**TiMoN2 (P-6): choosing the share of Mo replaced by Cr to reach a target density**

For TiMoN2 (P-6), we search for the share of Mo replaced by Cr that brings the density to 6.9 g/cm³ within 0.1 g/cm³. Each run is a PBEsol calculation in VASP. We can run the calculation at 0, 33.3, 66.7 and 100 %, and at no other setting.

The first run, at 66.7 %, gives 6.1 g/cm³.

Too low so far. We need a second point to see the trend, and a run at 0 % gives 6.9 g/cm³.

With this result inside the tolerance, the search is complete. It took two runs in total.